To find the biaxial strain in the (001) plane at which MgZnO2 (Cmmm) has a volume per atom of 11.933 Å³ (within 0.020 Å³), calculations were run with vdW-DF-cx+U using VASP. The settings covered by the runs are -1.6, -0.8, 0, +0.8 and +1.6 %. No other settings can be checked with this data.

The first run, at 0 %, gives 12.134 Å³. The value so far is too high. Since stretching a crystal usually gives it more volume, the next run uses −1.6 %, which gives 11.938 Å³. This is within the tolerance, and the search ends after two runs.